Which of 13 crystals of space group Pmmm that contain silicon has a Young's modulus of 95.6 GPa, within 10.0 GPa? The Young's modulus is calculated with PBEsol in VASP 6.6.1, one candidate at a time.

Previous calculations provide the formation energy for each candidate, shown in the table.

| candidate | formation energy (eV/atom) |
|---|---|
| Ti2SiSnO8 | −2.6006 |
| TiPdSi2 | −0.6087 |
| Ti3NbSi4 | −0.5694 |
| TiPtSi2 | −0.6632 |
| TiSiO4 | −2.8944 |
| HfSi2GeO8 | −2.5920 |
| Si3GeO8 | −2.5383 |
| SnSiO4 | −2.0574 |
| SiGe2SnO8 | −1.9138 |
| TiSi3O8 | −2.8423 |
| Si3SnO8 | −2.3946 |
| ZrTiSi2 | −0.6005 |
| SiGeO4 | −2.2656 |

Earlier results for crystals of space group Pmmm that contain silicon show that those with a higher formation energy mostly have a lower Young's modulus. This guides the choice of candidates. We start with TiPdSi2 and obtain 69.3 GPa. Since that is too low, TiPtSi2, with a lower formation energy of −0.6632 eV/atom, is next. Result: 96.7 GPa. That is the crystal sought. Search complete after two runs.